Our target is a maximum zone-centre phonon frequency without LO shift of 309.12 cm⁻¹ for AlGa2Sb3 (P3m1), within 1.00 cm⁻¹. We vary the biaxial strain in the (10-10) plane and calculate each setting with PBEsol in the unnamed plane-wave code. We restrict the search to -1, 0, +1 and +2 %, since these are the only settings at which a run is possible.

We begin at 0 %, which gives 322.93 cm⁻¹. The result is above the target. To find the direction, we run at +1 % as well, and obtain 316.70 cm⁻¹. A straight line through the last two runs reaches the target at about +2.2 %. The nearest available setting is +2 %, which gives 309.60 cm⁻¹. The result matches 309.12 cm⁻¹ within the tolerance, which ends the search.